# Crystals that contain selenium: selecting by formation energy

Target: a formation energy of -0.1586 eV/atom, within 0.0300 eV/atom. Candidates: 11 crystals that contain selenium. Method: PBE+D3(BJ) in VASP, one calculation at a time.

Each candidate has a known volume per atom from earlier work. The values are these:

```
candidate    structure  volume per atom (Å³)
TiPSe3             R-3                 21.14
Ti2W2Se7S           Pm                 20.12
CdSe          wurtzite                 28.66
Mo2TeSe3         P-6m2                 20.77
Ta2SeS4           C2/m                 20.01
Mo4Te2Se3S3       P3m1                 19.77
TiMo2SeS5         P3m1                 17.72
V4Te3Se2S3        P3m1                 19.59
W3MoTe2SeS5         Pm                 19.58
Mn4Te3Se          P4mm                 20.30
InAgSeO           Pmm2                 24.80
```

In crystals that contain selenium, the formation energy is mostly higher where the volume per atom is larger. Earlier results show this, and we use it to choose.

1. Start with V4Te3Se2S3. Result: -0.6221 eV/atom.
2. Since the result is too low, the next candidate has a larger volume per atom. This is InAgSeO, with 24.80 Å³. Its result: -0.1627 eV/atom.

The result is within the tolerance. The search ends with this crystal.